## Searching crystals that contain palladium for a chosen maximum zone-centre phonon frequency without LO shift

This search goes through 12 crystals that contain palladium, calculating one maximum zone-centre phonon frequency without LO shift at a time with PBE in CP2K, until one comes within 7 cm⁻¹ of 279 cm⁻¹.

For each candidate we already have the volume per atom from previous calculations:

```
candidate             volume per atom (Å³)
LaPd2Ge2 (I4/mmm)                    20.09
Pd8PI (P-4)                          16.93
PdSb2 (Pa-3)                         24.13
PdSe (NiAs type)                     18.94
PdPtSi (I-4m2)                       15.76
AlNiPdBi (Pmn2_1)                    17.82
Li2PdH4 (I4/mmm)                      9.66
PdSi (P4/nmm)                        14.60
Y2InPdSi4 (P4/mmm)                   18.94
AuPd (P4/mmm)                        16.59
Pd2Si (antifluorite)                 15.81
LaPdRuSn2 (I-4m2)                    23.30
```

Earlier results for crystals that contain palladium show that those with a larger volume per atom mostly have a lower maximum zone-centre phonon frequency without LO shift. We use this to guide the choice of the next candidate. The first candidate is PdSi, with a maximum zone-centre phonon frequency without LO shift of 345 cm⁻¹. That is too high. Moving to a larger volume per atom, we take PdPtSi, whose volume per atom is 15.76 Å³. Its result is 318 cm⁻¹. Drawing a straight line through the previous two points, the target should be near a volume per atom of 17.44 Å³. The nearest remaining candidate is AlNiPdBi, at 17.82 Å³, which gives 279 cm⁻¹. This crystal is the one we were looking for, so the search ends after three runs.